Screening crystals that contain niobium for a target Fermi velocity

Suppose a Fermi velocity of 4.4 ×10⁵ m/s is required, within 0.2 ×10⁵ m/s. Which of 9 crystals that contain niobium provides it? We calculate candidates one at a time, using ABINIT 10.8.3 with WC. For each candidate, the volume per atom from earlier calculations is listed here.

| candidate | volume per atom (Å³) |
|---|---|
| NbC (rock salt) | 11.1 |
| NbP (WC type) | 15.7 |
| NbP (zinc blende) | 21.2 |
| NbAl (Cmmm) | 16.5 |
| NbP (rock salt) | 15.9 |
| HfNbC2 (P4/mmm) | 11.6 |
| NbAl3 (I4/mmm) | 15.7 |
| NbRu (CsCl type) | 15.6 |
| NbP (P6_3/mmc) | 19.0 |

Here we rely on earlier results for crystals that contain niobium, in which a larger volume per atom mostly goes together with a lower Fermi velocity. Starting with NbAl, the calculation gives a Fermi velocity of 5.4 ×10⁵ m/s. To bring the result down, the search picks a crystal with a larger volume per atom: NbP (P6_3/mmc) (19.0 Å³). It gives 4.3 ×10⁵ m/s. That result matches the target of 4.4 ×10⁵ m/s, and the search stops after two runs.